The aim here is to identify, among 11 crystals that contain titanium, a crystal whose formation energy equals -0.94 eV/atom within 0.10 eV/atom. Candidates are calculated one after another with PBEsol in SIESTA 5.4.2. Earlier calculations provide the mean nearest-neighbour distance for every candidate, as given in the following table.

| candidate | mean nearest-neighbour distance (Å) |
|---|---|
| HfTi3Si4 (Pmm2) | 2.6261 |
| ZrHfTi2Si4 (Pm) | 2.5263 |
| Ti2S3O (Amm2) | 2.1700 |
| TiO2 (rutile) | 1.9451 |
| TiZnCl6 (R-3) | 2.3554 |
| Hf2Ti3N5 (I4/mmm) | 2.1295 |
| Zr2TiO6 (P-3m1) | 2.1113 |
| Ti4AsC (I-4m2) | 2.1713 |
| TiSi2C3 (I-4m2) | 1.9247 |
| TiSnO4 (Pmn2_1) | 1.9907 |
| TiAl2WSn2 (Cc) | 2.7102 |

Previous results for crystals that contain titanium indicate that the formation energy is mostly higher where the mean nearest-neighbour distance is larger. This relation informs the selection. The first candidate is TiSnO4, for which the formation energy comes out as -2.41 eV/atom. Since the value falls short of the target, the next candidate should have a larger mean nearest-neighbour distance. The choice falls on TiZnCl6 (2.3554 Å), which gives -1.50 eV/atom. The last two results, joined by a straight line, point to a mean nearest-neighbour distance of about 2.5798 Å. This is best matched among the remaining candidates by HfTi3Si4 (2.6261 Å), for which the value is -0.59 eV/atom. A linear estimate from the last two results suggests a mean nearest-neighbour distance of roughly 2.5220 Å. Among the candidates left, ZrHfTi2Si4 (2.5263 Å) is nearest, and its calculation yields -0.90 eV/atom. The result matches the target of -0.94 eV/atom, so this crystal is the one sought.